**Finding the share of As replaced by P that gives BePbAs2 (R3m) a desired density**

At which share of As replaced by P does the density of BePbAs2 (R3m) come to 6.455 g/cm³, within 0.050 g/cm³? We settle this by calculations with r2SCAN in the unnamed plane-wave code. Calculations are available only at the following settings: 0, 25, 50, 75 and 100 %.

We begin at 100 % and obtain 5.445 g/cm³. The opening run was placed at the edge of the range of settings. Its result fell short of the target, which leaves only the settings on one side to explore. Moving to 50 % gives 5.959 g/cm³.

A straight line through the last two runs reaches the target at about 2 %. The nearest available setting is 0 %, which gives 6.433 g/cm³. This is close enough to 6.455 g/cm³ to end the search, which took three runs in total.